We want the pressure at which Si3GeO8 (Immm) has a density of 4.828 g/cm³, to within 0.007 g/cm³, and we find it with PBEsol calculations in VASP 6.6.1. The possible settings are 0, 2, 4, 6 and 8 GPa. Runs at other values are not an option.

At 0 GPa, the first calculation comes out at 4.780 g/cm³. With the current value too low, we can use a simple physical fact. Pressure raises the density. Following this, the search moves to 2 GPa and obtains 4.815 g/cm³.

The result moved toward the target without reaching it. A run further on, at 4 GPa, gives 4.849 g/cm³. Neither 2 GPa nor 4 GPa works. These neighbouring settings give results on either side of the target of 4.828 g/cm³, but both fall outside the tolerance. The best we can do is 2 GPa, which gives 4.815 g/cm³, while a straight line between the two results crosses the target at about 2.8 GPa.